For Nb5V2C3N4 (Imm2), I searched for the biaxial strain in the (001) plane that gives a mean nearest-neighbour distance of 2.130 Å, within 0.002 Å. The runs used PET-OMAD-S in UPET 0.3.1. Any run would have to use one of -2.4, -1.2, 0, +1.2 and +2.4 %.

I started at 0 %. That gives 2.122 Å.
The current value is too low. The relevant fact here is that stretching a crystal usually moves its atoms apart. Following it, the next setting is +2.4 %. That run gives 2.139 Å.
From the last two runs, a linear estimate gives about +1.1 %. The closest available choice is +1.2 %. The result there is 2.131 Å.
This is close enough to 2.130 Å. The search ends after three runs.